### The share of Cu replaced by In at which YCu (CsCl type) reaches the wanted volume per atom

I looked for the share of Cu replaced by In at which YCu (CsCl type) has a volume per atom of 23.09 Å³, within 0.30 Å³. The runs used SevenNet-l3i5 in SevenNet 0.13.0. The calculations can only be done at 0, 25, 50, 75 and 100 %, so those are the values to pick from.

The first run, at 100 %, gave 26.83 Å³. The first run used a setting at one end of the range, and its value was too high. So only settings on one side are left. Next I tried 50 %. It gives 24.49 Å³. A straight line through the two latest results hits the target near 20 %. The nearest setting is 25 %, and there the result was 22.90 Å³. This lies within the tolerance of the target. The search took three runs.